Which of the films that contain germanium has the wanted ionisation energy

Which of 14 films that contain germanium has an ionisation energy of 6.3 eV, within 0.1 eV? We calculate the ionisation energy one candidate at a time with PBE in Quantum ESPRESSO 7.5. The structures come from a prior relaxation with PBEsol.

Earlier calculations give the band gap of each candidate, as the following table lists.

| candidate | crystal structure | film | band gap (eV) |
|---|---|---|---|
| SiGe(110) | zinc blende | 13.8 Å, H-capped | 0.93 |
| SiGe2Sn(11-20) | R3m | 6.2 Å, H-capped | 1.28 |
| ZrGeO4(100) | I-4m2 | 5.7 Å | 2.70 |
| Si3GeSn2(100) | I-4m2 | 8.3 Å, H-capped | 0.88 |
| GeSnPCl(11-20) | R3m | 7.8 Å | 0.48 |
| Si2Ge(110) | C2/m | 11.1 Å, H-capped | 1.21 |
| Si2Ge2PN3O2(100) | – | 10 Å, P at the surface | 1.96 |
| HfGeO4(100) | Cmmm | 13.1 Å | 1.31 |
| SiGeN2O(100) | – | 10 Å, N at the surface | 2.92 |
| Si3GeH(010) | – | 13 Å, H-capped, H at the surface | 0.61 |
| GeSn(110) | zinc blende | 10.8 Å, H-capped | 0.51 |
| Mg4Be2Ge3(111) | – | 11 Å, Be at the surface | 0.33 |
| MgGeN2(11-20) | P3m1 | 9.6 Å | 0.81 |
| Mg2Ge(111) | – | 11 Å, Mg at the surface | 0.51 |

Earlier results for films that contain germanium show that those with a larger band gap mostly have a higher ionisation energy. We use this to guide the choice.

1. SiGe2Sn(11-20) comes first. Its ionisation energy is 4.7 eV.
2. Too low, so we turn to a larger band gap and pick ZrGeO4(100) (2.70 eV). The result is 6.3 eV.

This meets the target 6.3 eV, so this crystal is the one we look for. The search ends after two runs.